## Selecting from crystals that contain indium by formation energy

Target: a formation energy of -2.31 eV/atom, within 0.08 eV/atom. Candidates: 11 crystals that contain indium. Method: LDA in VASP, one candidate per run.

We already know the mean atomic mass of all candidates. The table shows it.

| candidate | structure | mean atomic mass (u) |
|---|---|---|
| V2MnInO8 | C2/m | 33 |
| InAuPdSb | F-43m | 135 |
| Sc3AlIn2N6 | C2/m | 40 |
| AlInSe2 | P4/mmm | 75 |
| In2BAsP2 | Imm2 | 63 |
| InFeAsN | P3m1 | 65 |
| GaIn3O6 | R3 | 51 |
| AlIn5Sb6 | Pm | 111 |
| In3Rh2 | P-3m1 | 110 |
| Ga3In2AuBi6 | P3m1 | 157 |
| AlIn2SbAs2 | Imm2 | 88 |

Among crystals that contain indium, those with a higher mean atomic mass mostly have a higher formation energy, according to earlier results. The search uses this trend.

We start with AlIn5Sb6. It gives -0.08 eV/atom. Too high, so a crystal with a lower mean atomic mass is tried: V2MnInO8, at 33 u, which gives -2.31 eV/atom. The tolerance is met. The search is complete after two runs.